The electronic permittivity of AlGaIn2AsP3 (Pmm2) is to be brought to 9.36, within 0.01, by choosing the pressure. r2SCAN calculations in the unnamed code are used. The possible settings are 0, 1, 2 and 3 GPa. Values between them were not calculated.

The first run is made at 2 GPa. The result is 9.20. This falls short of the target. A second run is needed to find the direction. At 3 GPa, the value is 9.14. The last two runs define a straight line. It meets the target at about -0.7 GPa. The next run is at 0 GPa, the nearest setting. The result is 9.37. The value is within the tolerance of the target, so the search stopped.